### Finding the pressure that gives WMoSe2S2 (P3m1) a chosen density

Goal: a density of 7.327 g/cm³ for WMoSe2S2 (P3m1), within 0.020 g/cm³, by choosing the pressure. Method: PET-MAD-S 1.6+D3(BJ), run in UPET 0.3.1. Only the settings 0, 0.5, 1, 1.5 and 2 GPa are open to us.

First run: at 1 GPa, the result is 7.387 g/cm³.

So far the value is too high. We know that pressure raises the density. The search therefore moves to 0 GPa. The result is 7.233 g/cm³.

The last two runs define a straight line. That line hits the target at roughly 0.61 GPa. The run at 0.5 GPa, the nearest setting, gives 7.316 g/cm³.

The target was 7.327 g/cm³. This result lies within the tolerance, so we stop after three runs.

The runs above are summarized in the table below. They appear in the order in which they were made.

| pressure (GPa) | density (g/cm³) |
|---|---|
| 1 | 7.387 |
| 0 | 7.233 |
| 0.5 | 7.316 |